Finding the right share of Sb replaced by P for the mean nearest-neighbour distance of InSb (zinc blende)

We looked for the share of Sb replaced by P that brings the mean nearest-neighbour distance of InSb (zinc blende) to 2.56 Å, with a tolerance of 0.01 Å, using MACE-MPA-0+D3(BJ) in MACE. The runs were limited to 0, 25, 50, 75 and 100 %, so no other settings were available to us.

At 25 %, the result is 2.68 Å. The value is above the target, but from a single run we do not know in which direction to move. A second run at 0 % gives 2.83 Å. A linear estimate based on the last two runs gives about 45 %. We ran 50 %, as close to that as possible, and obtained 2.65 Å. Drawing a straight line through the last two results puts the target near 75 %, so we ran the closest available setting, 75 %, and got 2.61 Å. The last step went the right way but not far enough, so we went on to 100 %. It gives 2.56 Å. That is within the tolerance, so the search stops here.